At what biaxial strain in the (100) plane does the minimum direct gap of LaBi3O8 (Cm) reach 1.151 eV, to within 0.008 eV? We answer this with calculations using vdW-DF2 in SIESTA 5.4.2. Before these calculations, all structures were relaxed using r2SCAN. The set of available settings is limited to 0, +1.5, +3 and +4.5 %.

The first run, at 0 %, gives 1.212 eV.

At the extreme setting the value is too high. With no setting further out to try, the search has to continue on the opposite side, and +1.5 % is the next candidate. Its result is 1.154 eV.

This result is close enough to the target, so no further runs are needed.